## Finding a target mean nearest-neighbour distance among crystals of space group P3m1

Here we search 11 crystals of space group P3m1 for a mean nearest-neighbour distance of 2.146 Å, allowing 0.030 Å. The calculations use PET-OMAD-S in UPET and treat one candidate at a time.

The table below lists the mean atomic mass of each candidate, which is already known.

```
candidate   mean atomic mass (u)
GaIn4B3N8                     42
GaCu                          67
Al2BAs3                       48
ZrTaCN                        75
Zn3Pb3Se5S                   104
CdGeN2                        53
Ga3P2N                        48
MgZn5O6                       37
Si2SnPb                       96
In6AsPN4                      71
Si3Ge2C                       40
```

The choice is guided by what earlier results show for crystals of space group P3m1. Within this group, a higher mean atomic mass mostly comes with a larger mean nearest-neighbour distance.

Our starting candidate is In6AsPN4. Its mean nearest-neighbour distance turns out to be 2.245 Å. This is too high, so we turn to a crystal with a lower mean atomic mass: GaCu, whose mean atomic mass is 67 u. It gives 2.526 Å. The result for GaCu moved away from the target, against the rule of thumb, so the mean atomic mass is not all that counts. We continue the search. Since the value is too high, the next candidate should have a lower mean atomic mass. We take Si3Ge2C, with 40 u, which gives 2.143 Å. This is close enough to the target, so we have found the crystal in question.